### Setting the volume per atom of SiGeSe2S2 (C2) through the choice of strain along [001] under uniaxial stress

At which strain along [001] under uniaxial stress does the volume per atom of SiGeSe2S2 (C2) come to 23.29 Å³, within 0.01 Å³? This is determined with LDA in VASP. Computations were restricted to -0.5, 0, +0.5 and +1 %.

The calculation at 0 % comes first and gives 23.22 Å³.

+1 % is chosen next because the value is too low and stretching a crystal usually gives it more volume. It gives 23.36 Å³.

A straight line through the last two runs reaches the target at about +0.50 %. The nearest available setting, +0.5 %, gives 23.29 Å³.

This meets the target within tolerance, which ends the search.